The question: at which share of Se replaced by Sb does the lattice parameter c of MgHgSe2 (P3m1) reach 7.06 Å, within 0.02 Å? We answer it with r2SCAN calculations in VASP. Only 0, 5.56, 12.5 and 25 % can be used as settings.

The search begins at 25 %, where the value is 7.41 Å.

The first run used the setting at one end of the range, and its value came out too high. Only settings on one side remain, so 12.5 % is next. It gives 7.07 Å.

This meets the target of 7.06 Å. The search took two runs.